Among 10 crystals that contain titanium, the search is for a crystal with a bulk modulus of 103 GPa, allowing 6 GPa. Each candidate's bulk modulus is computed in turn with PET-OMAD-S in UPET. The table below lists the candidates together with their mean nearest-neighbour distance, as obtained in earlier calculations.

```json
[
  {"candidate": "Ti2NiPtGe2", "structure": "P-4m2", "mean nearest-neighbour distance (Å)": 2.47},
  {"candidate": "Ti2MoCN2", "structure": "P3m1", "mean nearest-neighbour distance (Å)": 2.10},
  {"candidate": "HfTi", "structure": "P4/mmm", "mean nearest-neighbour distance (Å)": 2.96},
  {"candidate": "TiTa2B6", "structure": "R-3m", "mean nearest-neighbour distance (Å)": 1.97},
  {"candidate": "ScTi6Mo", "structure": "P-6m2", "mean nearest-neighbour distance (Å)": 2.85},
  {"candidate": "Ti3Mo3Si4", "structure": "Amm2", "mean nearest-neighbour distance (Å)": 2.46},
  {"candidate": "TiTa2NbSi4", "structure": "Pmm2", "mean nearest-neighbour distance (Å)": 2.61},
  {"candidate": "LuTiH4", "structure": "P4/mmm", "mean nearest-neighbour distance (Å)": 1.96},
  {"candidate": "TiAl", "structure": "I4_1/amd", "mean nearest-neighbour distance (Å)": 2.71},
  {"candidate": "ZrHfTi2N4", "structure": "Cmmm", "mean nearest-neighbour distance (Å)": 2.18}
]
```

Earlier results for crystals that contain titanium show that those with a larger mean nearest-neighbour distance mostly have a lower bulk modulus, and this guides the choice among the candidates. The search starts with Ti2NiPtGe2, which gives 152 GPa. The result exceeds the target, and the search turns to a larger mean nearest-neighbour distance. The choice is TiAl, at 2.71 Å, which yields 105 GPa. This crystal fulfils the requirement, and no further candidates need to be examined.